### Finding a crystal with a wanted volume per atom among crystals of three elements

Among 10 crystals of three elements, I looked for one with a volume per atom of 9.5 Å³, within 0.5 Å³, calculating the volume per atom with PET-MAD-S 1.6 in UPET for one candidate at a time.

The known values of mean atomic mass for the candidates are these:

```
candidate  structure  mean atomic mass (u)
ScZnPd          Cmcm                  72.3
GaAlAs2           Cc                  61.6
MgBeS4        P2_1/c                  26.9
ZrMoC           P31m                  66.4
Si2N2O        Cmc2_1                  20.0
MgGeO3           R-3                  29.0
AlNO4         P3_121                  17.5
Si2Pb3C3          Pm                  89.2
AlB2As3        I-4m2                  45.6
Hf3Pt4Si          Pm                 168.0
```

For crystals of three elements, earlier results indicate that the volume per atom is mostly larger where the mean atomic mass is higher. The choice of candidates followed this. The search began with ZrMoC, which gave 14.5 Å³. The result being too high, the next candidate was AlNO4, which has a lower mean atomic mass (17.5 u). It gave 9.9 Å³. The search can stop here, as this crystal matches the target value, 9.5 Å³.